Among 13 crystals that contain manganese, we want one whose formation energy comes to -0.274 eV/atom, within 0.040 eV/atom. Calculations run one candidate at a time with PBEsol in VASP 6.6.1.

From earlier calculations, the mean nearest-neighbour distance is already known for every candidate:

```
candidate   structure  mean nearest-neighbour distance (Å)
MnSe2            Pnma                               2.3920
MnCu2SiS4      Pmn2_1                               2.2006
MgMnCo2Ag2     P2_1/m                               2.4726
Sc2MnFeSi2      P-4m2                               2.4893
Mn2S3O         Pmn2_1                               2.0835
LiMnSb2        P4/nmm                               2.8123
Mn2CdCo         F-43m                               2.5997
MnFeW2Si4      Pmc2_1                               2.3919
Mn3Fe13        P4/mmm                               2.4048
Mn3Se2           P4mm                               2.3989
MnCoPt6          Pmm2                               2.6893
LiMn2O4        spinel                               1.9174
MnGaFeBi       Pmn2_1                               2.5454
```

In earlier results for crystals that contain manganese, the ones whose mean nearest-neighbour distance is larger mostly have a formation energy that is higher, so the mean nearest-neighbour distance is a useful guide here. The first candidate is Mn2CdCo, and its formation energy comes out as 0.431 eV/atom. The value lies above the target, and MnFeW2Si4, whose mean nearest-neighbour distance of 2.3919 Å is smaller, is tried next. The result is -0.133 eV/atom. Being too high, this points towards a smaller mean nearest-neighbour distance. The candidate MnCu2SiS4, with a mean nearest-neighbour distance of 2.2006 Å, gives -0.520 eV/atom. We are closing this search with no hit. Judging by the results so far and the rule we searched by, the mean nearest-neighbour distance of the wanted crystal should lie between 2.2006 Å and 2.3919 Å. None of the untried candidates has a mean nearest-neighbour distance in that interval. The closest was MnFeW2Si4, with -0.133 eV/atom.